The search covers 11 crystals of space group R3m. Transverse speed of sound is calculated successively with PET-OMat-S in UPET 0.3.1 until a value within 0.100 km/s of 4.291 km/s is found. Mean atomic mass of the candidates, known in advance:

```json
[
  {"candidate": "AlGa6Sb4As3", "mean atomic mass (u)": 83},
  {"candidate": "CrCdTe2", "mean atomic mass (u)": 105},
  {"candidate": "Al2SbAs", "mean atomic mass (u)": 63},
  {"candidate": "Ga2AsP", "mean atomic mass (u)": 61},
  {"candidate": "TiCrCN", "mean atomic mass (u)": 31},
  {"candidate": "Al2AsP", "mean atomic mass (u)": 40},
  {"candidate": "In2AsP", "mean atomic mass (u)": 84},
  {"candidate": "ZnTe", "mean atomic mass (u)": 96},
  {"candidate": "Ti3VWC5", "mean atomic mass (u)": 44},
  {"candidate": "AlFeAs2O6", "mean atomic mass (u)": 33},
  {"candidate": "Mg2AsI", "mean atomic mass (u)": 63}
]
```

The choice of the next candidate follows a trend seen in earlier results for crystals of space group R3m: a higher mean atomic mass mostly comes with a lower transverse speed of sound.

1. Candidate 1: Ga2AsP, result 3.059 km/s.
2. This is too low, so a crystal with a lower mean atomic mass is next: AlFeAs2O6, with 33 u. It gives 2.715 km/s.
3. AlFeAs2O6 does not follow the rule of thumb: its result lies further from the target. Mean atomic mass alone does not determine the outcome. Since the value is below the target, TiCrCN is chosen for its lower mean atomic mass (31 u). Result: 4.312 km/s.

This crystal is the one that was looked for.